The question here is which pressure gives KCdF3 (cubic perovskite) a volume per atom of 16.502 Å³, within 0.100 Å³. I calculated it with PBEsol in GPAW. I have 0, 3, 6 and 12 GPa to choose from when setting up runs, and nothing in between.

I began with 0 GPa and got 16.806 Å³. The result so far is too high. Since pressure lowers the volume per atom, I moved to 6 GPa, which gives 15.546 Å³. The runs at 0 GPa and 6 GPa bracket the target. At 3 GPa, which lies between them, the result is 16.107 Å³. The search ends without a match. The target of 16.502 Å³ lies between the results for 0 GPa and 3 GPa, which are neighbouring settings, but neither is within the tolerance. The closest is 0 GPa, with 16.806 Å³. A straight line between the two results reaches the target at about 1.3 GPa.